# Adjusting biaxial strain in the (0001) plane in ZrS2 (CdI2 type) until the density matches the target

Question for this entry: at which biaxial strain in the (0001) plane does the density of ZrS2 (CdI2 type) come to 3.980 g/cm³ (within 0.005 g/cm³)? I answer it with PBE+D3(BJ) runs in VASP 6.6.1. The settings open to me are -1.5, -1, -0.5 and 0 %, and nothing else.

At 0 % the result is 3.946 g/cm³. The current value is too low, and stretching a crystal usually lowers its density. That points me to -1 %, which came out at 4.011 g/cm³. The linear estimate from the last two runs is about -0.52 %. I used -0.5 %, the closest setting, and got 3.978 g/cm³. Close enough to 3.980 g/cm³. Search done.